Which of these 10 crystals of the Cu3Au type that contain rhodium has a volume per atom of 14.136 Å³, give or take 0.090 Å³? We work through them one by one with PET-OMAD-S runs in UPET 0.3.1. For guidance, the mean atomic mass of each candidate, already known:

\begin{tabular}{lr}
\hline
candidate & mean atomic mass (u) \\
\hline
PdRh3 & 103.8 \\
Rh3Ru & 102.5 \\
TaRh3 & 122.4 \\
TiRh3 & 89.1 \\
Ag3Rh & 106.6 \\
AgRh3 & 104.2 \\
Al3Rh & 46.0 \\
Au3Rh & 173.5 \\
Ta3Rh & 161.4 \\
Ga3Rh & 78.0 \\
\hline
\end{tabular}

Earlier results for crystals of the Cu3Au type that contain rhodium show that those with a higher mean atomic mass mostly have a larger volume per atom, which helps pick the next candidate. We started with Au3Rh. Its volume per atom comes out at 15.983 Å³. Too high, so we chose AgRh3, with a lower mean atomic mass of 104.2 u. It gives 14.183 Å³. Good enough. AgRh3 comes out at 14.183 Å³, so we stop here after two runs.